**Crystals of space group Imm2 screened by shear modulus**

Of 13 crystals of space group Imm2, one with a shear modulus of 91.22 GPa, within 3.00 GPa, is sought. Each candidate is calculated in turn with SevenNet-l3i5 in SevenNet. Values of mean nearest-neighbour distance from earlier calculations are as follows.

| candidate | mean nearest-neighbour distance (Å) |
|---|---|
| AlGa2P3 | 2.37 |
| CoNiPt | 2.57 |
| AlGa2P2N | 2.17 |
| Ag2Au6Sn | 2.94 |
| AlGa2N3 | 1.92 |
| Nb2AsP | 2.58 |
| Al2Ga2InAs5 | 2.50 |
| AlGa2As3 | 2.49 |
| Ge9Pb | 2.52 |
| TaVN2 | 2.14 |
| Zr2HfTaMo2 | 2.86 |
| ZnCdHgTe3 | 2.78 |
| YSc2In2N5 | 2.31 |

Among crystals of space group Imm2, a larger mean nearest-neighbour distance has mostly gone with a lower shear modulus in earlier results. The choice of candidate follows this trend. First candidate: AlGa2P3, with a shear modulus of 40.15 GPa. Too low. Next candidate, smaller in mean nearest-neighbour distance: AlGa2N3 (1.92 Å), with 97.32 GPa. The result exceeds the target. Next: TaVN2, whose mean nearest-neighbour distance is larger (2.14 Å). Result: 114.67 GPa. With TaVN2, the result moved away from the target. The rule of thumb fails here, so mean nearest-neighbour distance is not the only factor. The search continues. Since the last result is too high, the next candidate has a larger mean nearest-neighbour distance: YSc2In2N5, at 2.31 Å, giving 89.88 GPa. The target is 91.22 GPa, and this crystal meets it. Total: four runs.